We want to find the thickness of a film with (11-20) faces at which AlInP2 (R3m) has a minimum direct gap of 1.66 eV, allowing 0.03 eV either way. Each run is a calculation with rVV10 in VASP. The geometry of each crystal comes from an earlier relaxation with PBE, a separate method. Runs are available at 4, 8.1, 12.1 and 16.2 Å and at no other settings.

We start at 4 Å and get 2.13 eV. The value from the first run, made at the end of the range, is too high. The remaining settings all lie on one side, so 8.1 Å comes next. It yields 1.65 eV. This result is close enough to the target, so the search stops after two runs.